We search 11 crystals of space group C2 for one with a minimum direct gap of 4.2 eV, within 0.1 eV, computing candidates one by one with PBE in VASP. Below, each candidate is listed with its volume per atom from earlier calculations.

| candidate | volume per atom (Å³) |
|---|---|
| BiSbS3 | 29.0 |
| CdHg5Te6 | 33.6 |
| Zr6HfGeO16 | 11.4 |
| Si2SnSe6 | 28.9 |
| MgSc6HfO12 | 14.2 |
| K2Hg3Ge2Se8 | 31.8 |
| LaLuTa2O8 | 13.0 |
| Mg2SiSnAs4 | 26.2 |
| CdHgS2 | 23.9 |
| BaNaAgSnSe4 | 29.9 |
| In2HgAs2Br2 | 35.3 |

The choice is guided by earlier results for crystals of space group C2: where the volume per atom is larger, the minimum direct gap is mostly smaller.

Starting from In2HgAs2Br2, the calculated minimum direct gap is 1.4 eV. Since the result falls short, the next pick has a smaller volume per atom: MgSc6HfO12 at 14.2 Å³, yielding 4.0 eV. A linear estimate based on the last two results gives a volume per atom of about 12.6 Å³. Of the remaining crystals, LaLuTa2O8 is closest at 13.0 Å³, and its result is 4.2 eV. This crystal is the one sought, so the search ends after three runs.